Which biaxial strain in the (001) plane gives EuNi2As2 (I4/mmm) an in-plane stress of −1.0 GPa? We accept results within 0.2 GPa. The calculations use VASP 6.6.1 with PBE. The choice is limited to -1.6, -0.8, +0.8 and +1.6 %. A run at a setting in between is not possible.

We begin with −1.6 % and obtain −2.2 GPa. So far the result is too low. Because more stretching needs more tensile stress, the next setting is +0.8 %. It gives 1.0 GPa.

Fit a straight line to the last two points. It predicts the target at about −0.70 %. So we try −0.8 %, which gives −1.1 GPa. The result lies within the tolerance of the target value. We stop.